Control of the band gap of SrCaSn2O6 (P4/mmm) by pressure

We searched for the pressure at which the band gap of SrCaSn2O6 (P4/mmm) equals 1.892 eV to within 0.060 eV. All runs used RPBE as implemented in SIESTA. The geometries come from an earlier relaxation with PBEsol. The calculations are limited to 0, 4, 8 and 12 GPa.

At 8 GPa, the first calculation gave 2.056 eV. The value was too high, but one run cannot show the direction. We therefore ran a second calculation at 12 GPa and obtained 2.330 eV.

Drawing a straight line through the last two results gives about 5.6 GPa for the target. The closest setting available, 4 GPa, gave 1.764 eV. No available setting meets the tolerance. The results for 4 GPa and 8 GPa, two adjacent settings, lie on either side of 1.892 eV. The better of these is 4 GPa, giving 1.764 eV. Interpolating linearly between them, the target would be reached at about 5.8 GPa.